Goal: find, among 12 crystals of space group Amm2, a crystal with a band gap of 2.692 eV, within 0.100 eV. We run MS2 in GPAW 26.7.0 on one candidate at a time. The geometries come from an earlier relaxation with PBE.

The table below gives the mean atomic mass for all candidates, known in advance.

```
candidate    mean atomic mass (u)
Ta2Co3Mo3                   103.3
Ba2TiSnO6                    53.7
Al3GaSbAs2P                  56.7
BaTiO3                       46.6
ZrTiGe2                      71.1
In4As3P                      89.4
In4SbAs2P                    95.2
Ga4BiP3                      72.6
Al4As3P                      45.5
Ba2TiPbO6                    62.6
Ga4As3P                      66.8
PbTiO3                       60.6
```

In crystals of space group Amm2, the trend from earlier results is that the band gap is mostly smaller where the mean atomic mass is higher. We'll let that guide the choice.

We start with Ga4BiP3, and its band gap comes out at 0.000 eV. This is too low. A crystal with a lower mean atomic mass is next. This is BaTiO3, with a mean atomic mass of 46.6 u. It gives 2.715 eV. That's within the tolerance of the target, so we have found our crystal.